We want to know at which biaxial strain in the (100) plane the mean nearest-neighbour distance of AlFe2B2 (Cmmm) comes to 2.0087 Å, give or take 0.0005 Å. The calculations were done with PBE in VASP. Keep in mind that we can run it at -1, -0.5, 0, +0.5 and +1 %, and at no other setting.

At 0 %, the first calculation gave 2.0109 Å.
Up to now the value is too high. It is known that stretching a crystal usually moves its atoms apart. Following that, the search moves on to −1 %, where the result is 2.0061 Å.
A linear estimate from the last two runs gives about −0.46 %. The next run was therefore at −0.5 %, the nearest available setting, with a result of 2.0085 Å.
This result is close enough to 2.0087 Å, so no further runs are needed. The search took three runs in total.